## Finding the pressure that gives ZnGeN2 (R3m) a set volume per atom

Using VASP 6.6.1 with PBEsol, we change the pressure for ZnGeN2 (R3m) until its volume per atom lies within 0.04 Å³ of 10.79 Å³. No setting other than 0, 3, 6 and 12 GPa can be run.

The run at 0 GPa comes first and returns 11.52 Å³. The current result is too high. Because pressure lowers the volume per atom, the step goes to 3 GPa. It gives 11.32 Å³. A straight line through the last two results points to roughly 11.0 GPa. We take 12 GPa, the nearest setting available, and get 10.81 Å³. The result is close enough to 10.79 Å³, and the search ends here.